In this exercise, we search 9 crystals of space group P-1 for one with a band gap of 4.543 eV, to within 0.100 eV. Each candidate is calculated separately with PBEsol in VASP 6.6.1.

We already know the mean atomic mass of all candidates. They are listed below.

| candidate | mean atomic mass (u) |
|---|---|
| ZrHfTi2O8 | 41 |
| LuTa4AgO12 | 67 |
| AgAuPt3 | 178 |
| KLi4TaO5 | 30 |
| AgGeF6 | 37 |
| NbAsO4 | 39 |
| MnAs4 | 71 |
| KNaGa2O4 | 33 |
| Sc6Al3GaIn2N12 | 34 |

Among crystals of space group P-1, earlier results show the band gap mostly falling as the mean atomic mass rises: a higher mean atomic mass usually means a smaller band gap. This guides the search.

We start with MnAs4. Its band gap is 0.000 eV.

The value is too low, so we choose KLi4TaO5, which has a lower mean atomic mass of 30 u. The calculation gives 4.579 eV.

This lies within the tolerance of the target, so we have found our crystal.